Which of 16 crystals with the cubic perovskite structure that contain oxygen has a density of 7.498 g/cm³, within 0.200 g/cm³? The density is calculated for one candidate at a time with r2SCAN in GPAW 26.7.0. The mean atomic mass of each candidate is already known:

```json
[
  {"candidate": "LaCuO3", "mean atomic mass (u)": 50},
  {"candidate": "MgTiO3", "mean atomic mass (u)": 24},
  {"candidate": "ZrSnO3", "mean atomic mass (u)": 52},
  {"candidate": "BaTaO3", "mean atomic mass (u)": 73},
  {"candidate": "LiTaO3", "mean atomic mass (u)": 47},
  {"candidate": "BaWO3", "mean atomic mass (u)": 74},
  {"candidate": "SrHfO3", "mean atomic mass (u)": 63},
  {"candidate": "TiZnO3", "mean atomic mass (u)": 32},
  {"candidate": "BaMoO3", "mean atomic mass (u)": 56},
  {"candidate": "TiGeO3", "mean atomic mass (u)": 34},
  {"candidate": "BaRuO3", "mean atomic mass (u)": 57},
  {"candidate": "SrGeO3", "mean atomic mass (u)": 42},
  {"candidate": "CaWO3", "mean atomic mass (u)": 54},
  {"candidate": "ZrCdO3", "mean atomic mass (u)": 50},
  {"candidate": "KTaO3", "mean atomic mass (u)": 54},
  {"candidate": "LaAuO3", "mean atomic mass (u)": 77}
]
```

Candidates are selected according to a trend among crystals with the cubic perovskite structure that contain oxygen: earlier results show that a higher mean atomic mass mostly goes with a higher density.

Starting with ZrCdO3, the result is 6.104 g/cm³. To raise the result, SrHfO3, with a higher mean atomic mass of 63 u, is calculated next: 7.447 g/cm³. This crystal meets the criterion, and the search concludes after two runs.